Runs with PBEsol+SOC in GPAW 26.7.0 are made on 12 crystals that contain oxygen, one candidate at a time, to find one with a band gap of 1.3 eV to within 0.1 eV. These runs used structures relaxed previously with r2SCAN. The mean atomic mass of every candidate is already known and is listed below.

| candidate | mean atomic mass (u) |
|---|---|
| AgNbO3 (cubic perovskite) | 49.8 |
| GaCuO2 (P6_3/mmc) | 41.3 |
| KAs4ClO6 (P6/mmm) | 39.2 |
| BaTiO3 (Amm2) | 46.6 |
| RuO2 (rutile) | 44.4 |
| LiGaO2 (P6_3/mmc) | 27.2 |
| GaAuO2 (P6_3/mmc) | 74.7 |
| Ag2O (CdI2 type) | 77.2 |
| LaFeAsO (P4/nmm) | 71.4 |
| KAs4BrO6 (P6/mmm) | 42.9 |
| KAs4IO6 (P6/mmm) | 46.8 |
| K3AuO (Pm-3m) | 66.1 |

Earlier results for crystals that contain oxygen show that those with a higher mean atomic mass mostly have a smaller band gap, which guides the choice here.

The first candidate is GaAuO2, and its band gap comes out as 0.0 eV.

Too low. Moving to a lower mean atomic mass, we try K3AuO (66.1 u), which gives 0.4 eV.

Linear estimate from the last two results: a mean atomic mass of about 46.7 u. The closest remaining candidate is KAs4IO6, at 46.8 u, which gives 2.3 eV.

Too high. Moving to a higher mean atomic mass, we try AgNbO3 (49.8 u), which gives 1.3 eV.

This crystal meets the target of 1.3 eV, so no further candidates need checking.